Adjusting biaxial strain in the (0001) plane to reach a target density in CdZnS2 (P3m1)

Target for this search: a density of 4.43 g/cm³ for CdZnS2 (P3m1), within 0.01 g/cm³, set by choosing the biaxial strain in the (0001) plane. The runs are done with PET-MAD-S 1.6 in UPET. For now, the runs are limited to the settings -1, 0, +1 and +2 %.

A first run at 0 % comes out at 4.49 g/cm³.

So far the result is too high. It is known that stretching a crystal usually lowers its density. Following this, the search moves to +1 % and obtains 4.43 g/cm³.

With this result inside the tolerance, no further runs are needed.